This section determines the strain along [1-100] under uniaxial stress required for GaAlAs2 (R3m) to reach a maximum zone-centre phonon frequency without LO shift of 355.96 cm⁻¹ within 0.50 cm⁻¹. All runs were performed in UPET 0.3.1 at the PET-OMat-S level. Calculations are available only at -3, -1.5, 0, +1.5 and +3 %.

The first run, at 0 %, gave 347.13 cm⁻¹. A value below the target was obtained, and one run alone gives no direction, so +3 % was tried next, with the result 345.71 cm⁻¹. The last step went the wrong way, so the next run was placed on the other side, at -3 %. It gave 356.15 cm⁻¹. The target of 355.96 cm⁻¹ is thereby met within the tolerance, and the search was stopped. Interpolation between the runs indicates that exactly 355.96 cm⁻¹ would be reached at about -2.94 %.